We want the strain along [110] under uniaxial stress that brings the volume per atom of Cs2GeI6 (Fm-3m) to 40.15 Å³, with a tolerance of 0.02 Å³. To find it, we run calculations with PBEsol in GPAW 26.7.0 at several settings. For this exercise, a calculation can be done at -3.6, -2.4, -1.2 and 0 %, but not in between or beyond these values.

Our first try is at 0 %, and it comes out at 40.37 Å³. The current value is too high, and stretching a crystal usually gives it more volume. Both together point to -1.2 % as the next setting. Running it gives 40.31 Å³. A straight line through the last two runs reaches the target at about -4.4 %. The nearest available setting is -3.6 %, and it gives 39.98 Å³. The last two runs define a straight line that meets the target at around -2.4 %. At -2.4 %, the closest setting, we get 40.15 Å³. That is close enough to the target of 40.15 Å³, and we can stop.